This section describes a search among 9 crystals of space group C2 for one whose band gap equals 4.425 eV, within 0.200 eV. Each candidate is calculated individually with PBE in GPAW. The crystal structures used in these calculations had previously been relaxed with r2SCAN.

The table below gives the known mean atomic mass of every candidate.

| candidate | mean atomic mass (u) |
|---|---|
| Ga2In4Sb3As3 | 99 |
| HfSnTe2Se2 | 118 |
| V2Pb3O8 | 65 |
| Nb2Pb3O8 | 72 |
| TiSi2O6 | 22 |
| Ta2Pb3O8 | 85 |
| LuYSi2O7 | 39 |
| Si2GeSnO8 | 31 |
| TiSn2O6 | 42 |

Earlier results for crystals of space group C2 show that those with a higher mean atomic mass mostly have a smaller band gap. This relation is used to guide the choice of candidates.

Starting with TiSn2O6, the result obtained is 2.914 eV.

The value lies below the target. The search therefore moves to TiSi2O6, whose mean atomic mass of 22 u is lower, and obtains 4.339 eV.

This crystal meets the criterion, and no further candidates need to be examined.